Target: a band gap of 3.86 eV for ZnS (zinc blende), within 0.01 eV. The setting to vary is the shear strain between [110] and [001]. All runs use HISS in the unnamed code. Settings are fixed in advance. They are 0, +2.25, +4.5 and +6.75 %, and runs are possible at these only.

The opening run uses 0 %. It yields 3.93 eV. Run one sat at the edge of the available settings. It came out too high. The remaining candidates all lie on one side. Next is +4.5 %. Its value is 3.77 eV.

A linear estimate from the last two runs points to about +2.0 %. The closest setting that can be used is +2.25 %. The result there is 3.86 eV. This is within the tolerance. The search ends.

The following table gathers every run from the text. Each appears in the order it was made.

```
strain (%)  band gap (eV)
0                    3.93
4.5                  3.77
2.25                 3.86
```